# Determination of the strain along [110] under uniaxial stress at which Zr3HfO8 (P-4m2) attains a target volume per atom

The strain along [110] under uniaxial stress at which the volume per atom of Zr3HfO8 (P-4m2) reaches 11.092 Å³, within 0.010 Å³, was sought by calculations at the PBEsol level with VASP. For this search, computations are limited to the settings -1, 0, +1 and +2 %.

Initially, 0 % was used, and 11.020 Å³ was obtained.

So far the result is too low. It is known that stretching a crystal usually gives it more volume. Accordingly, +2 % is chosen as the next setting, and 11.158 Å³ is obtained.

Drawing a straight line through the last two points yields about +1.0 % for the target. The next run was therefore performed at +1 %, giving 11.087 Å³.

The target of 11.092 Å³ is thus met within the tolerance, and the search is ended after three runs.

All runs described above are listed in the table below in the order in which they were performed.

| strain (%) | volume per atom (Å³) |
|---|---|
| 0 | 11.020 |
| 2 | 11.158 |
| 1 | 11.087 |